We determine the biaxial strain in the (0001) plane at which the minimum direct gap of WS2 (P6_3/mmc) reaches 2.0 eV, within 0.1 eV, using LDA calculations in GPAW. Structural relaxation had been carried out with PBE+D3(BJ) before the present calculations. Calculations are available only at -1.5, 0, +1.5 and +3 %.

A first run at 0 % returns 1.8 eV. Since the result falls short of the target and the direction of change is not yet known, a second run follows at +1.5 %, yielding 1.6 eV. From the last two runs, a linear estimate puts the target at about -1.5 %. The closest available setting is -1.5 %, which gives 2.1 eV. The result meets the target of 2.0 eV within the tolerance, ending the search after three runs.

The runs described above are listed below in the order in which they were made.

| strain (%) | minimum direct gap (eV) |
|---|---|
| 0 | 1.8 |
| 1.5 | 1.6 |
| -1.5 | 2.1 |